We want the pressure at which Al2B2AsN3 (Pmm2) has a mean nearest-neighbour distance of 1.6857 Å, give or take 0.0008 Å, and find it with rVV10 in the unnamed code. Only the settings 0, 2, 4, 6 and 8 GPa are available for runs.

The search begins with a run at 0 GPa, giving 1.6980 Å.
As pressure usually brings the atoms closer together, and the result so far is too high, 2 GPa is tried next. It yields 1.6932 Å.
From a straight line through the last two runs, the target should lie near 5.1 GPa. A run at 6 GPa, the nearest setting on offer, gives 1.6852 Å.
That is close enough to the target of 1.6857 Å, and the search stops after three runs.

Here is the full list of runs from this section, in the order they were run.

| pressure (GPa) | mean nearest-neighbour distance (Å) |
|---|---|
| 0 | 1.6980 |
| 2 | 1.6932 |
| 6 | 1.6852 |